To determine at which biaxial strain in the (0001) plane the band gap of Ga2TeSe (P6_3mc) comes to 0.95 eV (within 0.02 eV), we performed a series of r2SCAN+D3(BJ) calculations with VASP 6.6.1. Runs can be carried out only at -1.6, -0.8, 0, +0.8 and +1.6 %, with no intermediate settings.

A first calculation at 0 % gives a value of 0.90 eV. With the value below the target and only one point available, we added a run at +1.6 %, which yields 0.67 eV. The last step went in the wrong direction, so the next run was made on the other side, at -0.8 %, giving 0.95 eV. The result lies close enough to 0.95 eV to fall within the tolerance, and no further runs are needed.